Search for a wanted volume per atom among crystals of space group Im-3m

This memo describes a search among 11 crystals of space group Im-3m for a crystal whose volume per atom is 29.1 Å³, within 0.7 Å³. Each candidate is calculated in turn with PBE in the unnamed plane-wave code. The following table gives the mean atomic mass of every candidate. These values are known beforehand.

| candidate | mean atomic mass (u) |
|---|---|
| Cd | 112.4 |
| B3C | 11.1 |
| In3Sb | 116.6 |
| Ti3Al4Ni | 38.8 |
| Be | 9.0 |
| NaRu3W4 | 132.7 |
| Al4FeCo3 | 42.6 |
| Ga4ICl3 | 64.0 |
| Lu3Au | 180.5 |
| GaSe3 | 76.7 |
| Si4C | 24.9 |

In earlier results for crystals of space group Im-3m, the mean atomic mass and the volume per atom mostly rise together, so that a higher mean atomic mass tends to mean a larger volume per atom. The candidates are picked with this in mind.

A first calculation for Si4C gives a volume per atom of 13.7 Å³.

That is too low. A candidate with a higher mean atomic mass is needed, so In3Sb (116.6 u) comes next and gives 29.5 Å³.

That value is close enough to 29.1 Å³, so this crystal is the one sought, found after two runs.